## Among crystals that contain oxygen, a crystal with the wanted bulk modulus

The question for this entry: which of 9 crystals that contain oxygen has a bulk modulus of 105.4 GPa, within 2.0 GPa? We calculate the bulk modulus with MACE-MPA-0 in MACE 0.3.16, one candidate at a time. Before starting, it helps to have the formation energy of each candidate at hand. These values come from earlier calculations:

| candidate | structure | formation energy (eV/atom) |
|---|---|---|
| Al2InCu3O6 | C2/m | -1.8576 |
| BaZrAl2O6 | P2_1/c | -3.1471 |
| Cd2SnO4 | Imma | -1.4772 |
| Y2CuAgO4 | P-3m1 | -2.4553 |
| Ba2TaBiO6 | C2/m | -2.6954 |
| Bi4TeSeO4 | Cmmm | -1.0618 |
| ZrHfO4 | R-3m | -3.5549 |
| In4GeO8 | C2/m | -1.6560 |
| GaAgO2 | I-42d | -1.3086 |

For crystals that contain oxygen, earlier results show a bulk modulus that is mostly lower where the formation energy is higher. We let this guide which candidate to try.

We begin with BaZrAl2O6 and obtain 114.1 GPa.

Above target, so we go to Y2CuAgO4, whose formation energy is higher at -2.4553 eV/atom. Result: 105.0 GPa.

This is within the tolerance, so the search ends with this crystal after two runs.